Exercise: at which shear strain between [11-20] and [1-100] does the mean nearest-neighbour distance of VSe2 (CdI2 type) reach 2.445 Å, within 0.001 Å? We answer this with calculations using PBE+D3(BJ) in VASP 6.6.1. The allowed settings are 0, +2.25, +4.5 and +6.75 %. We cannot run a calculation at any other setting.

The first setting is 0 %. The value there is 2.471 Å.

Since the first run sits at the end of the range and gives a value that is too high, only one direction is open. We try +2.25 %. This gives 2.462 Å.

The last two runs define a straight line. On it, the target lies at roughly +6.5 %. The closest setting we can use is +6.75 %, which gives 2.445 Å.

Done. The setting +6.75 % gives 2.445 Å, which meets the target of 2.445 Å.